### Which of the point defects in crystals that contain cadmium has the wanted maximum gap near the Fermi level

Find which of 10 point defects in crystals that contain cadmium has a maximum gap near the Fermi level within 0.04 eV of 0.49 eV. Each candidate is calculated in turn, using PBE in CP2K 2026.2.

For reference, earlier calculations provide the distance to the site's neighbours of every candidate:

```
candidate,crystal structure,defect,mean distance to neighbours (Å)
MgCd3O4,P-43m,16.7% Y,2.1729
ZnCdSeS,Pmm2,"N-doped, cell of 32 atoms",2.0920
Zn2CdSeS2,Cm,25% P,2.4506
ZnCdSe2,P3m1,"Ga-doped, cell of 32 atoms",2.6113
CdZnS2,P-4m2,"Ga-doped, cell of 32 atoms",2.3913
Cd2TeSe,R3m,"I-doped, cell of 28 atoms",3.1514
AlInCdO4,R3m,"Si-doped, cell of 28 atoms",1.7884
TiCdAsP,R3m,25% O,2.6127
CdF2,fluorite,"In-doped, cell of 24 atoms",2.2900
Cd3Te2Se,P31m,25% As,2.6336
```

Among point defects in crystals that contain cadmium, a larger distance to the site's neighbours has mostly gone with a smaller maximum gap near the Fermi level in earlier results, and we use this to choose. Starting with Si-doped AlInCdO4, the calculated maximum gap near the Fermi level is 0.77 eV. The result is too high, so a crystal with a larger distance to the site's neighbours comes next: N-doped ZnCdSeS, with a distance to the site's neighbours of 2.0920 Å. It gives 0.73 eV. Since the value exceeds the target, we choose a larger distance to the site's neighbours: MgCd3O4 with 16.7% Y (2.1729 Å), which gives 0.49 eV. The result agrees with the target of 0.49 eV within the tolerance, so this is the crystal sought.